The task is to find, among 15 crystals that contain phosphorus, one with a mean nearest-neighbour distance of 2.5614 Å, to within 0.0300 Å. Each candidate needs its own MACE-MPA-0 calculation in MACE.

For each candidate you already know the mean atomic mass, as listed here.

```
candidate          mean atomic mass (u)
ZrP2 (P6/mmm)                     51.06
Al2Ga2AsP3 (Cm)                   45.16
Ga4Sb2AsP (Ama2)                  78.54
Ga3InAsP3 (Amm2)                  61.48
Ga2In2AsP3 (Pmm2)                 67.12
CoIrAsP (Pmm2)                    89.26
AlGa3Bi3P (Pmm2)                 111.76
GaPO4 (Pmc2_1)                    27.45
GaBAsP (R3m)                      46.61
CdFe4P4S (I4/mmm)                 49.17
Mg3BeGe4P8 (C2)                   38.76
Cu3AsP (P-6m2)                    59.31
Al4GaAs4P (R3m)                   50.83
MgSi2GeP4 (I-4)                   34.63
GaPO4 (C222_1)                    27.45
```

We pick candidates with a simple rule that holds for crystals that contain phosphorus: a higher mean atomic mass usually comes with a larger mean nearest-neighbour distance.

The first candidate is MgSi2GeP4, and its mean nearest-neighbour distance comes out as 2.3373 Å.

The result lies below the target. You move to a higher mean atomic mass and pick ZrP2 (51.06 u), which yields 2.5808 Å.

That matches the target of 2.5614 Å, and the search ends after two runs.